At which pressure does the change in volume per atom of In7Au4Sb (Amm2) reach -4.978 %, within 0.200 %? Calculations with PET-OMAD-S in UPET 0.3.1 answer this. Calculations are available only at the following settings: 1, 2, 3 and 4 GPa.

The first run, at 3 GPa, gives -3.987 %.

Too high, then. One result alone does not show the direction, so the next run is at 1 GPa. The result is -1.381 %.

A linear estimate from the last two runs puts the target at about 3.8 GPa. The nearest setting we can use is 4 GPa, and it gives -5.110 %.

This is within the tolerance of the target, so the search ends here.

To summarize, the table that follows gives each run in turn, in the order in which they were made.

| pressure (GPa) | change in volume (%) |
|---|---|
| 3 | -3.987 |
| 1 | -1.381 |
| 4 | -5.110 |